## Matching the lattice parameter a of BaGeO3 (cubic perovskite) to a target through the pressure

We searched for the pressure that brings the lattice parameter a of BaGeO3 (cubic perovskite) to 3.9144 Å within 0.0030 Å, using r2SCAN in GPAW. Runs are available only at 0, 2, 4 and 8 GPa.

First result: 3.9273 Å, at 0 GPa. So far the result is too high, and pressure usually shortens the lattice parameters. The search therefore moves to 4 GPa, with 3.8986 Å. From a straight line through the last two runs, the estimate is 1.8 GPa. The run at 2 GPa, nearest to it, gives 3.9125 Å. The target, 3.9144 Å, is met within tolerance, and the search ends.